Calculations with PBE+D3(BJ) in VASP 6.6.1 are used to identify which of 13 crystals that contain vanadium has a volume per atom of 21.11 Å³, to within 0.30 Å³. They are done one candidate at a time. The candidates and their known mean atomic mass are as follows.

```
candidate,structure,mean atomic mass (u)
VMoTe2Se2,P3m1,93.3
VMo3S8,Pmm2,49.6
VBiP2Br2,P-6m2,80.3
VInSe2S2,Cm,64.6
VMo3Se4S4,P3m1,65.2
HfVSe4,C2/m,90.9
VSn3Se2S6,P2/m,63.1
V2CO2,I-4m2,29.2
VWMo2Te8,Pm,120.6
LaVBr2N2,Pmm2,62.9
VSnSe2S2,P3m1,65.3
V3Se2S4,P-3m1,48.8
TiVW2S8,Pmm2,60.2
```

The choice is guided by earlier results for crystals that contain vanadium, which show that those with a higher mean atomic mass mostly have a larger volume per atom.

1. The calculation for VSn3Se2S6, the first candidate, yields 21.99 Å³.
2. The value is above the target, which points to a lower mean atomic mass. Accordingly, TiVW2S8 (mean atomic mass 60.2 u) is calculated and gives 17.36 Å³.
3. Too low. We move to a higher mean atomic mass and take LaVBr2N2, whose mean atomic mass is 62.9 u. The result is 20.94 Å³.

The result falls within the tolerance, and the search among the crystals stops here after three runs.